For CdSnO3 (R-3), the thickness of a film with (0001) faces is sought at which the minimum direct gap comes to 2.002 eV (within 0.030 eV). Calculations with PBEsol in VASP were used for this. Runs can only be performed at the following settings: 5, 10, 15 and 20 Å.

A first calculation was made at 20 Å, giving 1.373 eV.

15 Å was taken next, giving 1.478 eV. This follows because the first run, made at an extreme setting, was too low, so only settings on one side were left.

Moving in the same direction, a run at 5 Å was made, since the last step did not go far enough. It yields 2.013 eV.

The target of 2.002 eV is thus met within tolerance, and the search stops here.